# Search over shear strain between [100] and [010] for a target mean nearest-neighbour distance of HfTiV2Si4 (Pm)

At which shear strain between [100] and [010] does the mean nearest-neighbour distance of HfTiV2Si4 (Pm) reach 2.440 Å, within 0.001 Å? PBEsol calculations in VASP are used to find out. The accessible settings are limited to 0, +1.5, +3 and +4.5 %.

The first run, at 0 %, gives 2.458 Å. Too high a value from the first run, made at the outermost setting, leaves one side to search. Running +1.5 % next yields 2.450 Å. A straight line through the two latest results crosses the target at roughly +3.4 %. With +3 % as the nearest available setting, the run gives 2.441 Å. This is within the tolerance, so the search ends after three runs.